## Finding a target minimum direct gap among crystals of space group R-3m that contain oxygen

We search 10 crystals of space group R-3m that contain oxygen for a minimum direct gap of 3.92 eV, within 0.10 eV. Each candidate is calculated in turn with PW91 in VASP 6.6.1.

For all candidates, the mean atomic mass is known in advance. It is given below.

| candidate | mean atomic mass (u) |
|---|---|
| LiGaO2 | 27 |
| NaScO2 | 25 |
| InCuO2 | 53 |
| Cs2Sc2SO3 | 54 |
| LiAlO2 | 16 |
| LiRhO2 | 35 |
| LaSb5O12 | 52 |
| Cs2Al2SO3 | 50 |
| SrCaO2 | 40 |
| Cs2Ga2SO3 | 61 |

For crystals of space group R-3m that contain oxygen, a higher mean atomic mass mostly goes with a smaller minimum direct gap. The search uses this trend to pick candidates. LaSb5O12 is calculated first. It gives 3.18 eV. Too low. The next candidate should have a lower mean atomic mass. SrCaO2, at 40 u, gives 3.61 eV. This lies below the target. We therefore try LiGaO2, whose mean atomic mass is lower, at 27 u. Its result is 3.96 eV. This is the crystal that was sought.